Locating the biaxial strain in the (0001) plane that sets the strain normal to the plane of Se (P3_221)

The aim was to find the biaxial strain in the (0001) plane that brings the strain normal to the plane of Se (P3_221) to −0.4 %, within 0.1 %. The calculations used PBE+D3(BJ) in Quantum ESPRESSO. Only the settings -1.6, -0.8, +0.8 and +1.6 % can be computed.

The starting point was −0.8 %, which gave 0.4 %.

So far the result is too high. It is known that a crystal that is stretched in a plane usually gets thinner across it. The search therefore moves to +0.8 %. There the value is −0.4 %.

This meets the tolerance. In total, the search required two runs.